Calculations with VASP 6.6.1 at the PBE level were used to find the share of Sr replaced by Ba for which the volume per atom of Sr2I2O (Ibam) lies within 0.2 Å³ of 36.6 Å³. Only a fixed set of settings could be run, namely 0, 25, 50, 75 and 100 %.

A first run at 50 % resulted in 35.4 Å³. The result lay below the target, and with only one run the direction was unclear. A run at 0 % gave 33.0 Å³. A straight line through the last two runs reaches the target at about 75 %. The nearest available setting is 75 %, and it gave 36.6 Å³. With this value inside the tolerance, I ended the search, having made three runs.